# Setting biaxial strain in the (0001) plane to reach a given maximum atomic spin moment in Mn3Co3S8 (R-3m)

Mn3Co3S8 (R-3m): vary biaxial strain in the (0001) plane until the maximum atomic spin moment is 2.93 μB (tolerance 0.01 μB). Calculated with BLYP using SIESTA. Relaxation was done separately, with PBE. Runs are available only at -1.2, 0, +1.2 and +2.4 %.

Start at 0 %. Result: 2.75 μB. To see which way to go from a value that is too low, run at -1.2 %. It gives 2.66 μB. Estimate by straight line: +2.4 %. Next run at +2.4 %: 2.93 μB. +2.4 % gives 2.93 μB, which meets the target of 2.93 μB. Three runs in total.